The question is at which biaxial strain in the (001) plane the strain normal to the plane of GaP (zinc blende) reaches 2.22 %, within 0.20 %. I approached it with PET-OMAD-S calculations in UPET 0.3.1. Calculations can only be run at the following settings: -2.4, -1.2, +1.2 and +2.4 %.

At +1.2 %, the calculation gives -1.21 %. At this point the result is too low. It is known that a crystal that is stretched in a plane usually gets thinner across it, so the search moves to -1.2 %. This gives 1.13 %.

A straight line through the last two runs reaches the target at about -2.3 %. The nearest available setting is -2.4 %, which gave 2.26 %. That is close enough to the target of 2.22 %, and the search concludes after three runs.